The following runs, performed with WC in SIESTA, seek the pressure that brings the lattice parameter a of NaLuTi2O6 (Amm2) to 7.6149 Å, with a tolerance of 0.0040 Å. Calculations are available only at the following settings: 0, 2.5, 5 and 7.5 GPa.

A first calculation at 2.5 GPa returns 7.6405 Å. So far the result is too high. It is known that pressure usually shortens the lattice parameters. The search therefore moves to 5 GPa, which yields 7.6156 Å. With this result inside the tolerance, the search is complete after two runs.